## Screening crystals that contain lanthanum for a target volume per atom

Calculations with SevenNet-0 in SevenNet 0.13.0 are run on 8 crystals that contain lanthanum in turn. The aim is a volume per atom of 12.992 Å³. The tolerance is 0.300 Å³.

The search uses the known mean atomic mass of each candidate, given below.

```
candidate     structure  mean atomic mass (u)
LaVO3              Pnma                 47.57
LaAg2SbSe2O2       P4mm                 83.29
LaY2Al3O9         P-3m1                 36.11
La2ZnNiS6           R-3                 59.43
La2ScAlO6         P-6m2                 44.58
LaIrSi3            I4mm                 83.08
La6MgInC2        P4/mmm                 99.66
LaYSc2O6             R3                 41.37
```

In earlier results for crystals that contain lanthanum, the mean atomic mass and the volume per atom mostly rise together. Candidates with a higher mean atomic mass are therefore expected to have a larger volume per atom. This guides the choice. The search begins with La6MgInC2, which gives a volume per atom of 29.115 Å³. Since the value is too high, the next crystal needs a lower mean atomic mass. LaYSc2O6 has a mean atomic mass of 41.37 u. Its calculated value is 14.868 Å³. The target is lower than this result. The next choice is LaY2Al3O9, whose mean atomic mass is lower, at 36.11 u. It gives 10.554 Å³. The interval for the wanted mean atomic mass is now bounded by 36.11 u and 41.37 u. This interval follows from the results so far and the search rule. No untried candidate lies inside it, so the search ends here. In total, three runs were made. The nearest value came from LaYSc2O6, at 14.868 Å³.